The question is which of 10 crystals of space group I-42m has a longitudinal speed of sound of 5.63 km/s, within 0.08 km/s. The longitudinal speed of sound is calculated with PET-OMAD-S in UPET, one candidate at a time.

Earlier calculations give the mean nearest-neighbour distance for every candidate. The table lists them.

| candidate | mean nearest-neighbour distance (Å) |
|---|---|
| MgZn2CdS4 | 2.371 |
| Cu3PS4 | 2.159 |
| Cu2HgI4 | 2.617 |
| In4BiP3 | 2.592 |
| TlCd2AgSe4 | 2.620 |
| Cu2ZnSnSe4 | 2.416 |
| ZnCu2PbS4 | 2.316 |
| GaCd2AgSe4 | 2.500 |
| Ag2HgSiTe4 | 2.633 |
| Al3GaSb4 | 2.655 |

Guide for the search: earlier results for crystals of space group I-42m. In these, the longitudinal speed of sound is mostly lower where the mean nearest-neighbour distance is larger.

The search starts with Cu2ZnSnSe4. The calculated longitudinal speed of sound is 4.07 km/s. The value lies below the target. So the next candidate should have a smaller mean nearest-neighbour distance. Cu3PS4 is chosen, at 2.159 Å. Its result is 5.66 km/s. The tolerance is met. This crystal is the result of the search.